Here the target is a volume per atom of 20.19 Å³ for CuBr (zinc blende), within 0.20 Å³, and the quantity we vary is the share of Br replaced by Cl. Calculations are done with PBEsol in Quantum ESPRESSO. Keep in mind that calculations are available only at 0, 25, 50, 75 and 100 %, so the answer has to be one of these settings.

At 0 %, the first calculation yields 21.80 Å³. Result of the first run, at an extreme setting: too high. Settings on one side are therefore excluded, and 25 % is run next. It gives 20.96 Å³. A linear estimate from the last two points puts the target near 48 %. We take the closest setting, 50 %, and obtain 20.12 Å³. This is within the tolerance, so the search stops here.

For reference, here are all the runs in the order they were carried out.

\begin{tabular}{lr}
\hline
share replaced (\%) & volume per atom (Å³) \\
\hline
0 & 21.80 \\
25 & 20.96 \\
50 & 20.12 \\
\hline
\end{tabular}